### The biaxial strain in the (0001) plane at which SiGe5C2 (R3m) reaches a target strain normal to the plane

We searched for the biaxial strain in the (0001) plane at which the strain normal to the plane of SiGe5C2 (R3m) equals 0.718 % to within 0.100 %. All runs used PBE as implemented in VASP 6.6.1. No setting other than -2, -1, +1 and +2 % is accessible to the calculations.

The first run, at +1 %, gave −0.356 %. So far the result is too low. It is known that a crystal that is stretched in a plane usually gets thinner across it. The search therefore moves to −1 %. There the value is 0.417 %. Drawing a straight line through the last two results gives about −1.8 % for the target. The closest setting available, −2 %, gave 0.892 %. No available setting meets the tolerance. The results for −2 % and −1 %, two adjacent settings, lie on either side of 0.718 %. The better of these is −2 %, giving 0.892 %. Interpolating linearly between them, the target would be reached at about −1.6 %.